The question is which pressure brings the mean nearest-neighbour distance of ZrTi9Ge6 (Amm2) to 2.575 Å, with a tolerance of 0.003 Å. It is answered with r2SCAN calculations in GPAW 26.7.0. Results can be obtained for 0, 3, 6 and 9 GPa, and for no setting in between or beyond.

Starting at 6 GPa, the result is 2.566 Å. So far the result is too low. It is known that pressure usually brings the atoms closer together. This points to 3 GPa as the next setting, and it gives 2.581 Å. No setting meets the target. 3 GPa and 6 GPa are neighbouring settings whose results bracket 2.575 Å, but neither lies within the tolerance. The closer one is 3 GPa, with 2.581 Å. A straight line between the two results reaches 2.575 Å at about 4.2 GPa.